## Finding the share of Ag replaced by Li at which AgBr (rock salt) reaches a target Young's modulus

In this exercise, we look for the share of Ag replaced by Li at which AgBr (rock salt) has a Young's modulus of 38 GPa, to within 1 GPa. The calculations use PET-OMAD-S in UPET. You can only run the calculation at the following settings: 0, 25, 75 and 100 %.

Our first run is at 0 %. The result is 26 GPa.

Our first run sat at the end of the range of settings, and its value came out too low. Only settings on one side remain, so we try 25 % next, which gives 30 GPa.

A linear estimate based on the last two runs points to about 75 %. We take the nearest available setting, 75 %, which gives 39 GPa.

That meets the target of 38 GPa within the tolerance, and the search ends.

Here are all of these runs together, in the order we carried them out.

| share replaced (%) | Young's modulus (GPa) |
|---|---|
| 0 | 26 |
| 25 | 30 |
| 75 | 39 |